Problem: for GaInO3 (R3c), which biaxial strain in the (11-20) plane brings the band gap to 2.493 eV within 0.010 eV? Each trial is an r2SCAN calculation in VASP 6.6.1. The search is restricted to -1.6, -0.8, 0, +0.8 and +1.6 %, since no other settings can be run.

At 0 %, the first run gives 2.386 eV. Too low. A single run does not tell the direction, so we try +0.8 % as well and get 2.313 eV. A straight line through the last two runs reaches the target at about -1.17 %. The nearest available setting is -0.8 %, which gives 2.444 eV. Drawing a straight line through the last two points puts the target near -1.40 %. We run the nearest setting, -1.6 %, and get 2.493 eV. Close enough to 2.493 eV, within the tolerance. Done.